Search over biaxial strain in the (0001) plane for the wanted volume per atom of Ga (R-3m)

The question for Ga (R-3m) is at which biaxial strain in the (0001) plane its volume per atom reaches 21.403 Å³, within 0.040 Å³. We are answering it with r2SCAN calculations in VASP. The available settings are -2.25, -1.5, -0.75 and 0 %, and nothing in between can be run.

First up is the run at 0 %, which gives 21.645 Å³. Our current value is too high, and stretching a crystal usually gives it more volume. That tells us which side to search, so the next setting was -1.5 %, giving 21.134 Å³. Drawing a straight line through the last two results puts the target near -0.71 %. We ran the closest available setting, -0.75 %, and got 21.380 Å³. This is close enough to the target of 21.403 Å³, and we stop after three runs.